Runs with r2SCAN in VASP search for the share of Co replaced by Zn that brings the net spin moment per atom of CoBr2 (single layer) to 0.498 μB, within 0.040 μB. At 0, 25, 50 and 75 % a run is possible, and at no other setting.

Run one: 0 %, giving 1.000 μB. Already at an end of the range, the first run gave a value that is too high. That leaves settings on one side only. Next is 50 %, which gives 0.500 μB. That is within the tolerance of the target, so the search ends.